Mean nearest-neighbour distance of TaSn2Se3S3 (P3m1) as a function of pressure

We want the pressure at which TaSn2Se3S3 (P3m1) has a mean nearest-neighbour distance of 2.600 Å, to within 0.001 Å. The runs below use PBE+D3(BJ) in VASP. Keep in mind that the calculations are available at 0, 0.5, 1 and 1.5 GPa and at no other settings.

Starting at 0 GPa, we obtain 2.602 Å. The current value is too high, and pressure usually brings the atoms closer together. This points to 0.5 GPa as the next setting. The run gives 2.599 Å. This is acceptably close to the target of 2.600 Å, so the search is complete. By interpolation between the runs, the value would hit 2.600 Å exactly at roughly 0.333 GPa.